We want the strain along [100] under uniaxial stress at which ZrTiPb2O6 (I4mm) has a mean nearest-neighbour distance of 2.045 Å, give or take 0.001 Å. The runs below use PET-OMat-S in UPET. For this one, runs can be done at -1, 0, +1 and +2 % and nowhere in between.

I started at 0 %, which gives 2.054 Å. The value so far is too high. Since stretching a crystal usually moves its atoms apart, the next setting to try is -1 %, and that gives 2.045 Å. The result is within the tolerance around the target, which ends the search after two runs.